The search covers 15 crystals of space group R3m. The goal is a minimum direct gap of 0.8 eV, within 0.1 eV. One by one, candidates get a PBE calculation in FLEUR. The structures themselves were not relaxed here. That was done before, with PBEsol. We already know the mean atomic mass of all candidates. Here it is.

| candidate | mean atomic mass (u) |
|---|---|
| GeSnTeSe | 99 |
| ScAlN2 | 25 |
| MgZnSe2 | 62 |
| GaInCdO4 | 52 |
| Ga2AsP | 61 |
| ZrSnO3 | 52 |
| Zn3Cd2SeS4 | 63 |
| Y2Sc2GaN5 | 41 |
| Y2Sc2InN5 | 45 |
| YSc3GaN5 | 36 |
| SiC | 20 |
| Cd3HgTe4 | 131 |
| Al2CS | 25 |
| CuSbSeO | 70 |
| Y2Sc2AlN5 | 36 |

Earlier results give a useful hint, at least for crystals of space group R3m. The mean atomic masses and minimum direct gaps mostly move in opposite directions. So a candidate with a higher mean atomic mass likely has a smaller minimum direct gap.

1. Y2Sc2GaN5 comes first. It gives 1.1 eV.
2. To bring the value down, we need a higher mean atomic mass. GaInCdO4 has 52 u and gives 0.8 eV.

This crystal is the one that was sought, and the search stops.